We search 11 crystals of space group C2/m for one with a band gap of 0.38 eV to within 0.09 eV, running PBEsol calculations in CP2K one candidate at a time. Before these calculations, all structures had been relaxed with PBE. Here are the candidates together with their known mean atomic mass.

| candidate | mean atomic mass (u) |
|---|---|
| NiCu5 | 63 |
| HfNbN2 | 75 |
| Zr2NbMoC4 | 52 |
| HfTiO4 | 48 |
| Ca2ZrTeO6 | 39 |
| Ca2HfTeO6 | 48 |
| ZrHfCo4Si4 | 62 |
| ScGaInN3 | 45 |
| SiGe | 50 |
| Ca2TiTeO6 | 35 |
| InAu7O4 | 130 |

Among crystals of space group C2/m, a higher mean atomic mass has mostly gone with a smaller band gap in earlier results, which helps us decide what to try.

We start with ScGaInN3, whose band gap comes out as 1.67 eV.

We need to come down, so we try a higher mean atomic mass: HfNbN2 at 75 u, which gives 0.00 eV.

A linear estimate from the last two results points to a mean atomic mass near 68 u. Among those left, NiCu5 is closest with 63 u, and its result is 0.00 eV.

That is too low, so the next candidate should have a lower mean atomic mass: SiGe, with 50 u. It gives 0.40 eV.

This is close enough, so the search ends with this crystal after four runs.